Screening crystals that contain phosphorus for a given Young's modulus

Which of 13 crystals that contain phosphorus has a Young's modulus of 103 GPa, within 3 GPa? To answer this, candidates are calculated one after another using MACE-MPA-0 in MACE 0.3.16.

The mean nearest-neighbour distance of each candidate is known from earlier calculations and is listed below.

| candidate | mean nearest-neighbour distance (Å) |
|---|---|
| Li5PCl2 (P2/m) | 2.46 |
| Ga6AsP5 (Cm) | 2.33 |
| BaCo2AsPO8 (R3) | 1.81 |
| Al2PN (Pmn2_1) | 2.04 |
| In3Sb2P (I-4m2) | 2.74 |
| TiFeP (half-Heusler) | 2.37 |
| AlGaTlP3 (P3m1) | 2.41 |
| BaNiCuP2 (I-4m2) | 2.51 |
| GaP (R-3m) | 2.30 |
| AlGa5As2P4 (Cm) | 2.39 |
| In5As2P2N (R3m) | 2.48 |
| Al2GaB3P3N3 (P31m) | 1.79 |
| GaIn4As4P (I-4m2) | 2.61 |

Among crystals that contain phosphorus, a larger mean nearest-neighbour distance has mostly gone with a lower Young's modulus in earlier results. This trend is used to choose which candidate to try.

1. A first calculation, for In3Sb2P, returns 50 GPa.
2. This is too low, so a crystal with a smaller mean nearest-neighbour distance comes next: Ga6AsP5, whose mean nearest-neighbour distance is 2.33 Å. It gives 91 GPa.
3. Linear estimate from the last two results: mean nearest-neighbour distance about 2.21 Å. Closest remaining candidate: GaP, at 2.30 Å. Result: 105 GPa.

GaP meets the target with 105 GPa, after three runs.